# Determination of the strain along [001] under uniaxial stress at which HfWO5 (Pm) attains a specified volume per atom

This record addresses the following question: at which strain along [001] under uniaxial stress does the volume per atom of HfWO5 (Pm) reach 13.675 Å³, within 0.020 Å³? The answer is determined by calculations with PBEsol in the unnamed plane-wave code. Results exist for the settings -1.2, 0, +1.2 and +2.4 % only. Intermediate settings were not computed.

Starting at 0 %, the value obtained is 13.580 Å³.

As stretching a crystal usually gives it more volume, and the value obtained so far was too low, the search continued with +1.2 %. The result was 13.681 Å³.

This value lies within the tolerance of the target, and the search stops after two runs.